## A screen of crystals of space group Pmmm by Young's modulus

The question addressed here is which of 14 crystals of space group Pmmm reaches a Young's modulus of 66 GPa, allowing a deviation of 10 GPa. Candidates were calculated singly with PET-OMat-S in UPET 0.3.1.

The table below gives, for each candidate, the mean nearest-neighbour distance obtained in earlier calculations.

| candidate | mean nearest-neighbour distance (Å) |
|---|---|
| Hg2Sn2TeS3 | 2.84 |
| Mn2CuIr | 2.58 |
| Cr3NiC4 | 2.03 |
| Y2Sc3AlN6 | 2.26 |
| CdSnS2 | 2.79 |
| Nb2GaRh | 2.76 |
| ZrNbNi2Si4 | 2.63 |
| Hf2TiVO8 | 1.99 |
| CuPd3 | 2.69 |
| FePd2Pt | 2.66 |
| Li2Al3Ga | 2.58 |
| Fe2CoPd | 2.53 |
| Mn6CuPt5 | 2.69 |
| Ta2Al3Ru3 | 2.67 |

In earlier results for crystals of space group Pmmm, crystals with a larger mean nearest-neighbour distance have mostly shown a lower Young's modulus. This observation is used to choose among the candidates. For Mn6CuPt5, the first candidate, the calculated Young's modulus is 143 GPa. As the result exceeds the target, the search moves to a larger mean nearest-neighbour distance. The next candidate, Hg2Sn2TeS3 (2.84 Å), yields 52 GPa. The last two results define a straight line. It reaches the target at a mean nearest-neighbour distance of about 2.82 Å. Among those left, CdSnS2 is closest, at 2.79 Å, and gives 63 GPa. This crystal meets the target within the tolerance and is the one sought.